The goal is a lattice parameter c of 2.886 Å, within 0.002 Å, for TaN (WC type). The setting to adjust is the share of N replaced by C, and each run uses LAK in VASP 6.6.1. Keep in mind that calculations are possible at 0, 33.3, 66.7 and 100 % only.

We start at 33.3 % and obtain 2.901 Å. Next, to find out which way to move from a value that is too high, we run at 100 %: 2.885 Å. So the answer is 100 %, where the value is 2.885 Å. It took two runs to reach 2.886 Å. An interpolated setting for exactly 2.886 Å would be about 95.8 %.